This search varies the biaxial strain in the (001) plane for TiSi2O6 (C2) until its minimum direct gap comes within 0.01 eV of 4.40 eV. Each run uses PBEsol in VASP. Runs are possible only at -2.4, -1.6, -0.8 and 0 %.

At -0.8 %, the first result is 4.36 eV. The value is too low. To learn which way it moves, we run at 0 % as well and obtain 4.32 eV. A linear estimate places the target at about -1.60 %. Since -1.6 % is the nearest available setting, the next run uses it and gives 4.40 eV. That is within the tolerance. The search ends after three runs.